Finding the strain along [010] under uniaxial stress that gives PtGe (Pnma) the wanted volume per atom

At which strain along [010] under uniaxial stress does the volume per atom of PtGe (Pnma) come to 16.376 Å³, within 0.006 Å³? We answer this with calculations using PBEsol in SIESTA. Calculations were possible only at -2, -1, 0, +1 and +2 %.

The search begins at +2 %, with a result of 16.460 Å³.

The value so far is too high. Since stretching a crystal usually gives it more volume, the next setting should lie on the side that corrects this, so we try +1 %, which gives 16.429 Å³.

A linear estimate from the last two runs puts the target near -0.7 %, so we run at -1 %, the closest setting available, and get 16.373 Å³.

The result is within the tolerance, so the search is complete after three runs in total.

To keep track of them, the runs are listed here in the same order in which they were done.

| strain (%) | volume per atom (Å³) |
|---|---|
| 2 | 16.460 |
| 1 | 16.429 |
| -1 | 16.373 |